Finding the pressure that gives P (Pa-3) a target change in volume per atom

The aim was a change in volume per atom of -60.50 % for P (Pa-3), to within 0.06 %, by adjusting the pressure. The calculations used r2SCAN+D3(BJ) in VASP. Calculations can only be run at the following settings: 1.5, 3, 4.5 and 6 GPa.

At 6 GPa, the calculation gives -61.66 %. With the first run at the end of the available range giving a value that is too low, all remaining settings lie on one side of it. Of these, 3 GPa is tried next and gives -60.90 %. Drawing a straight line through the two most recent points puts the target near 1.4 GPa, so the next run is at 1.5 GPa, the closest setting available, and it yields -60.48 %. This agrees with -60.50 % within the tolerance, so no further runs are needed.